### Determination of the biaxial strain in the (001) plane at which Si2Pb (C2/m) attains a specified density

The density of Si2Pb (C2/m) is to be brought to 5.48 g/cm³, within 0.01 g/cm³, by adjusting the biaxial strain in the (001) plane. Each run is a PET-OMat-S calculation in UPET. Runs can be performed only at -1.6, -0.8, 0, +0.8 and +1.6 %.

The first calculation, at 0 %, yields 5.53 g/cm³. It is known that stretching a crystal usually lowers its density. With the current value too high, the appropriate next setting is therefore +1.6 %, giving 5.43 g/cm³. From the last two runs, a linear estimate puts the target at about +0.80 %. At +0.8 %, the nearest setting to this, the result is 5.48 g/cm³. The result meets the target within the tolerance, and the search stops here, after three runs.